On the choice of share of As replaced by P that gives GaAs (zinc blende) a desired lattice parameter a

We ask what share of As replaced by P brings the lattice parameter a of GaAs (zinc blende) to 5.48 Å, allowing a deviation of 0.01 Å. The answer is sought through calculations with LDA in GPAW. The calculations, however, can be carried out only at the settings 0, 25, 50, 75 and 100 %, and the answer must therefore be sought among these values.

The first run, at 50 %, gives 5.53 Å. As the result is too high and one run is not enough to tell the direction, we try 0 % next, which gives 5.63 Å.

Drawing a straight line through the last two points, one expects the target near 75 %. The run at 75 %, the nearest setting to this, yields 5.48 Å. This lies within the tolerance, and the search ends here.